Here we search 12 single layers for one with an electron affinity of 5.889 eV, accepting a deviation of 0.100 eV. The calculations, made one candidate at a time, use LDA in SIESTA 5.4.2.

For each candidate, the band gap is known from earlier calculations and is shown below.

| candidate | band gap (eV) |
|---|---|
| GaIn2Se3 | 1.859 |
| MgBr2 | 5.127 |
| MgH2O2 | 3.873 |
| As2S3 | 1.006 |
| GeAs | 1.526 |
| CdPb5O6 | 2.430 |
| VReSe4 | 1.125 |
| NiRuCl6 | 0.421 |
| NbReMo2S8 | 1.679 |
| KI | 4.507 |
| AlN | 3.299 |
| Zn3CdCl8 | 4.612 |

To choose among the candidates, we can draw on earlier results for single layers. In these, crystals with a larger band gap mostly have a smaller electron affinity. For the first run we choose VReSe4, and obtain 4.311 eV. We are below the target, so we look for a smaller band gap. The choice falls on NiRuCl6, with 0.421 eV, which gives 5.828 eV. This crystal meets the target within the tolerance, which concludes the search.